### MgHg3Ge2Se8 (C2): finding the biaxial strain in the (001) plane that gives the wanted band gap

We calculate the band gap of MgHg3Ge2Se8 (C2) with HSE06 in VASP at several values of the biaxial strain in the (001) plane, and stop when it reaches 1.290 eV within 0.005 eV. A relaxation with PBE provides the crystal structures for these calculations. We restrict the search to -0.8, 0, +0.8 and +1.6 %, since the setup allows runs at these settings only.

The first result is 1.326 eV, at 0 %. Too high so far. To learn which way to go, we add a run at +0.8 %, which gives 1.292 eV. This lies within the tolerance, and the search closes after two runs.